The aim is to identify which of 11 crystals that contain zirconium has a formation energy of −2.8164 eV/atom, within 0.1000 eV/atom. The formation energy is calculated for one candidate at a time with SevenNet-0 in SevenNet 0.13.0. Known values of the mean atomic mass for all candidates are given in the following table.

```
candidate   structure  mean atomic mass (u)
ZrHf5C2            C2                 126.0
ZrHfPb2O6         R3m                  78.0
ZrNbSi2O8       I-4m2                  30.7
ZrTaC2           R-3m                  74.0
Zr2HfN3          C2/m                  67.2
BaSrZrPbO6       Pmmm                  61.9
ZrHfSO3          Amm2                  58.3
Zr3HfO8         P-4m2                  48.3
Zr2HfGeO8          Cm                  46.8
ZrTiCN            R3m                  41.3
Ba2ZrTiO6       Fm-3m                  51.0
```

For crystals that contain zirconium, earlier results indicate that the formation energy is mostly higher where the mean atomic mass is higher. The candidates are chosen on this basis. Starting with Ba2ZrTiO6, a value of −3.2019 eV/atom was obtained. As the last result is too low, BaSrZrPbO6, with a higher mean atomic mass (61.9 u), was calculated next and gave −2.4672 eV/atom. A straight line through the last two results put the target at a mean atomic mass of about 56.7 u. Of the remaining candidates, ZrHfSO3 came nearest (58.3 u) and gave −2.8611 eV/atom. The target of −2.8164 eV/atom is thereby met within the tolerance, and this crystal is identified as the one sought.